Adjusting the mean nearest-neighbour distance of SiGeO4 (Cmmm) by varying the strain along [100] under uniaxial stress

We wish to determine the strain along [100] under uniaxial stress that brings the mean nearest-neighbour distance of SiGeO4 (Cmmm) to 1.815 Å, to within 0.001 Å. The calculations are made in CP2K 2026.2 with PBE+D3. In the present case, a calculation can be run at -1.6, -0.8, 0, +0.8 and +1.6 % only.

We begin at 0 % and obtain 1.821 Å. The value so far is too high. We know that stretching a crystal usually moves its atoms apart, so the next setting to try is -0.8 %. It gives 1.815 Å. This is within the tolerance of the target, so the search ends here after two runs.